Runs with PBEsol in VASP are to find the pressure at which the lattice parameter c of ZrTiTa2Si4 (Pmmm) is 7.4947 Å, within 0.0020 Å. The settings are limited to 0, 1.5, 3, 4.5 and 6 GPa.

First run at 0 GPa: 7.5384 Å. Pressure usually shortens the lattice parameters. With the value too high, this points to 3 GPa, which gives 7.5143 Å.

A straight line through the last two results points to about 5.4 GPa. 6 GPa is the nearest setting and gives 7.4935 Å. This lies within tolerance. No further runs are needed.